The aim is to find, among 16 crystals that contain titanium, a crystal whose effective hole mass is 2.248 mₑ, to within 0.070 mₑ. Candidates are calculated one after the other using r2SCAN in VASP 6.6.1. The band gap of each candidate comes from earlier calculations and is collected in the following table.

```
candidate             structure  band gap (eV)
Zr2TiO6                   P-3m1          2.360
Ba2SrTi3O9                P-3m1          2.203
MgTiO3                      R3m          2.898
TiGeSn2O8                  Cmm2          2.355
BaCaTiO4                   I4mm          2.213
Cs3KTi2Ag4Te8              Amm2          1.142
TiSnO3         cubic perovskite          1.284
TiSn3Se4S4                   Cm          0.371
LaTiNO2                    Pmma          1.137
Sr3Ti2O7                 I4/mmm          2.358
HfTi3O8                    Immm          2.391
ZrHf2TiO8                  P2/m          2.718
SrTi2PbO6                 P-6m2          2.090
HfTiS4                    P-4m2          0.516
Zr2HfTiS4O4                  C2          0.871
Li2TiSiO5                P4/nmm          3.846
```

As a guide, earlier results show that crystals that contain titanium with a larger band gap mostly have a larger effective hole mass.

The search starts with TiSn3Se4S4, which gives 0.791 mₑ. That is too low, so the next candidate has a larger band gap: HfTi3O8, with 2.391 eV. It gives 2.185 mₑ. That is close enough to 2.248 mₑ, which makes this the crystal the search was after.